The aim is the pressure at which Ti (hcp) has a volume per atom of 15.9 Å³, within 0.1 Å³. Runs with r2SCAN in GPAW 26.7.0 are used to find it. The available settings are limited to 0, 4, 8, 12 and 16 GPa.

The first run, at 0 GPa, gives 17.3 Å³. It is known that pressure lowers the volume per atom. The value so far being too high, 8 GPa was chosen next and gave 16.3 Å³. A straight line through the last two runs reaches the target at about 11.2 GPa. The nearest available setting, 12 GPa, gives 15.8 Å³. This is within the tolerance. The search ends after three runs.